Which strain along [001] under uniaxial stress gives FeS2 (Pnnm) a density of 4.982 g/cm³, within 0.005 g/cm³? We address this with PET-MAD-S 1.6+D3(BJ) calculations in UPET. Calculations are available only at -1.6, -0.8, 0, +0.8 and +1.6 %.

We start at 0 %. This gives 5.006 g/cm³.

The current result is too high. It is known that stretching a crystal usually lowers its density. This points to +0.8 %, which yields 4.981 g/cm³.

This agrees with the target within the tolerance, and the search ends.

By interpolation, the setting for exactly 4.982 g/cm³ is about +0.768 %.